The task: find the biaxial strain in the (001) plane at which MgZn3Te4 (Amm2) has a band gap of 1.197 eV, to within 0.005 eV. Each run is a PBEsol calculation in Quantum ESPRESSO 7.5. Keep in mind that runs can be done at -0.75, 0, +0.75 and +1.5 % and nowhere in between.

At 0 %, the first result is 1.243 eV. That is too high, and one run does not show which way to go, so we try -0.75 %. It gives 1.245 eV. Wrong direction. Going to the other side, at +1.5 %, gives 1.136 eV. The runs at 0 % and +1.5 % lie on either side of the target, so we go to +0.75 % between them and get 1.197 eV. The result is within the tolerance, so no more runs are needed. The search took four runs.